Question: at what biaxial strain in the (0001) plane is the density of SiC (P6_3mc) equal to 3.213 g/cm³, within 0.007 g/cm³? Method: revPBE calculations with GPAW. Keep in mind that runs can be done at -2.4, -1.6, -0.8 and 0 % and nowhere in between.

The search begins at 0 %, which gives 3.121 g/cm³.

The value is too low. Since stretching a crystal usually lowers its density, the next setting to try is −0.8 %, which gives 3.167 g/cm³.

Draw a straight line through the last two results: it hits the target near −1.60 %. The nearest setting we can use is −1.6 %, and it gives 3.213 g/cm³.

That is close enough to the target of 3.213 g/cm³, and we are done after three runs.